**Screening crystals of space group P2/m for a target band gap**

Among 9 crystals of space group P2/m, we look for a band gap of 5.360 eV, allowing 0.090 eV. Candidates are calculated one after another with mBJ in VASP 6.6.1. Before the calculations, the structures were relaxed using r2SCAN. The candidates and their known mean atomic mass are as follows.

| candidate | mean atomic mass (u) |
|---|---|
| Ge2Sn4Te3Se3 | 103.32 |
| MnGaTe2I | 101.35 |
| Mg2ZnCd3Se6 | 77.09 |
| Mg2ZnCd3O6 | 45.60 |
| Cd4SiSnO8 | 51.74 |
| YSc4BN6 | 30.30 |
| Mg2ZnCd3S6 | 53.63 |
| Ca5ZnO6 | 30.15 |
| YSc4GaN6 | 35.21 |

Among crystals of space group P2/m, a higher mean atomic mass has mostly gone with a smaller band gap in earlier results. We use this to pick candidates.

Starting with Mg2ZnCd3S6, we obtain a band gap of 1.613 eV.

The result is below the target. Next is Ca5ZnO6, with a lower mean atomic mass of 30.15 u, giving 5.396 eV.

That matches the target of 5.360 eV, so this is the crystal sought.